For BN (wurtzite), we need the shear strain between [1-100] and [11-20] at which its band gap comes to 5.668 eV within 0.007 eV. We find it with r2SCAN runs in the unnamed code. Any run has to use one of 0, +1.12, +2.25 and +3.38 %.

The first run, at +3.38 %, gives 5.619 eV. Because the first run already sat at one end of the range and came out too low, the search can only move to one side. With +2.25 %, the result is 5.666 eV. This lies within the tolerance of the target, so the search ends after two runs.